# Selecting from sheets that contain aluminium by in-plane Young's modulus

The target is an in-plane Young's modulus of 73.6 N/m, within 2.0 N/m, among 8 sheets that contain aluminium. Each candidate is calculated separately with r2SCAN in GPAW.

Known values of mean nearest-neighbour distance from earlier calculations:

```
candidate      mean nearest-neighbour distance (Å)
AlSe                                         2.453
Al2Ga2TeSeS2                                 2.412
Al2TeSe                                      2.554
Al2TeS                                       2.495
Al6Te3Se2S                                   2.512
AlGa2In3Se3S3                                2.485
AlTe                                         2.614
Al2SeS                                       2.385
```

Among sheets that contain aluminium, a larger mean nearest-neighbour distance mostly goes with lower values of in-plane Young's modulus, according to earlier results. The search uses this.

The first candidate is Al2TeSe, with an in-plane Young's modulus of 67.8 N/m. Too low. Moving to a smaller mean nearest-neighbour distance, the next candidate is Al6Te3Se2S (2.512 Å), which yields 69.4 N/m. A linear estimate from the last two results points to a mean nearest-neighbour distance of about 2.402 Å. The nearest remaining candidate is Al2Ga2TeSeS2, at 2.412 Å, which gives 75.3 N/m. Being close enough to 73.6 N/m, this crystal ends the search.